Using VASP with TPSS, a series of runs for AlBN2 (R3m) was made to locate the biaxial strain in the (0001) plane that gives an in-plane stress of 10.708 GPa to within 1.000 GPa. At -2, -1, +1 and +2 %, and at no other setting, runs could be performed.

A value of -5.943 GPa is obtained in the first run, at -1 %. The value obtained so far is too low. Since more stretching needs more tensile stress, the next run uses +1 %, which gives 5.442 GPa.

Joining the last two runs by a straight line gives an estimate of about +1.9 %, and the closest setting that can be used, +2 %, gives 10.415 GPa. Since this is within the tolerance, no further runs are needed, and the search is complete after three runs.